This entry records a search for the biaxial strain in the (001) plane at which SiGeO4 (I-4) has a minimum direct gap of 6.49 eV, to within 0.01 eV. All runs use HSE06@PBE in GPAW. The structures used here are those obtained from a relaxation with PBE. No settings other than 0, +0.75, +1.5 and +2.25 % could be computed in this series.

The initial run at 0 % returned 6.57 eV. Because the first run was made at the extreme setting and its result was too high, the search can proceed in one direction only. The run at +0.75 % followed and gave 6.55 eV. The change was in the right direction but insufficient, so the setting was moved further, to +1.5 %. It gave 6.52 eV. According to a linear estimate based on the last two runs, the target lies at about +2.25 %. The nearest possible setting is +2.25 %, and it gave 6.49 eV. The target is thus met within the tolerance, and the search concludes.

All runs mentioned so far are summarised below, in the order they were made.

```
strain (%)  minimum direct gap (eV)
0                              6.57
0.75                           6.55
1.5                            6.52
2.25                           6.49
```